For TaNbAsP (Imm2), the biaxial strain in the (010) plane is sought at which the density amounts to 9.936 g/cm³, with a tolerance of 0.020 g/cm³. Calculations with PBEsol in GPAW serve to find it. The settings open to calculation are restricted to -3.6, -2.4, -1.2 and 0 %.

At 0 %, the first run yields 9.675 g/cm³. The value obtained so far is too low. Since stretching a crystal usually lowers its density, the next run is made at -2.4 %, which gives 9.927 g/cm³. Since this falls within the tolerance, the search is complete, two runs having been made.